### Determination of the biaxial strain in the (001) plane required for a target mean nearest-neighbour distance in BaSn2PbO6 (Amm2)

The aim was to identify the biaxial strain in the (001) plane at which BaSn2PbO6 (Amm2) has a mean nearest-neighbour distance of 2.169 Å, within 0.001 Å. To this end, r2SCAN calculations were carried out with VASP 6.6.1. The search is limited to the values -1, -0.5, 0, +0.5 and +1 %, at which calculations can be performed.

At 0 %, a value of 2.176 Å was obtained.
The value obtained so far was too high. Since stretching a crystal usually moves its atoms apart, the search moved to −0.5 %, which gave 2.172 Å.
The target is reached at about −0.88 % according to a straight line through the last two results. At −1 %, the closest available setting, 2.169 Å was found.
Agreement within the tolerance was thereby reached after three runs, and the search was ended.